Among 9 crystals of space group P3m1, one with a transverse speed of sound of 2.38 km/s within 0.07 km/s is the goal. We compute the transverse speed of sound candidate by candidate with MACE-MPA-0 in MACE. Earlier calculations supply the mean nearest-neighbour distance for all candidates, and the table below lists them.

| candidate | mean nearest-neighbour distance (Å) |
|---|---|
| CoNiRu2 | 2.534 |
| ZrHfCrN3 | 2.170 |
| TiTa2SiC4 | 1.991 |
| CdHgSeS | 2.616 |
| TaNbC | 2.193 |
| ZrHfTiS6 | 2.537 |
| ZrNbSi | 2.565 |
| MgSnPbSe3 | 2.926 |
| InB5Sb4P2 | 2.184 |

The search draws on a trend among crystals of space group P3m1: in earlier results, those with a larger mean nearest-neighbour distance mostly show a lower transverse speed of sound.

For the first candidate, CoNiRu2, the calculation gives 3.43 km/s. That is too high, so the next candidate has a larger mean nearest-neighbour distance: CdHgSeS, at 2.616 Å. It gives 1.50 km/s. From the last two results, a linear estimate places the target at a mean nearest-neighbour distance of about 2.579 Å. We choose ZrNbSi, whose mean nearest-neighbour distance of 2.565 Å is nearest, and obtain 1.74 km/s. To raise the result, the next candidate is ZrHfTiS6, whose mean nearest-neighbour distance of 2.537 Å is smaller. It gives 3.16 km/s. This search ends without success. Judging by the guiding rule and the results to date, the wanted crystal should show a mean nearest-neighbour distance from 2.537 Å to 2.565 Å. The candidates not yet tried all lie outside that interval. The closest value comes from ZrNbSi: 1.74 km/s.